# Target mean nearest-neighbour distance of PbBi5 (P-62m): scan in pressure

This section finds the pressure giving PbBi5 (P-62m) a mean nearest-neighbour distance of 3.442 Å, within 0.005 Å, using r2SCAN calculations in VASP 6.6.1. No runs are provided outside the set 0, 1.5, 3, 4.5 and 6 GPa.

The search starts at 0 GPa, which gives 3.490 Å. The current value is too high. Since pressure usually brings the atoms closer together, the next setting is 1.5 GPa, which gives 3.464 Å. A straight line through the last two runs reaches the target at about 2.8 GPa. The nearest available setting is 3 GPa, which gives 3.439 Å. This is within the tolerance, and the search ends.